Target volume per atom of ZrB2 (P6/mmm): scan over pressure

Calculations with PBEsol in the unnamed plane-wave code were used to find the pressure giving ZrB2 (P6/mmm) a volume per atom of 9.29 Å³, within 0.04 Å³. No runs were possible between or beyond the listed settings, which were -1, 0, 9 and 22.5 GPa.

The run at 0 GPa came first and gave 10.08 Å³.

So far the value had been too high. It is known that pressure lowers the volume per atom. On that basis 22.5 GPa was chosen next, and it gave 9.32 Å³. The result fell within the tolerance, and no further runs were needed.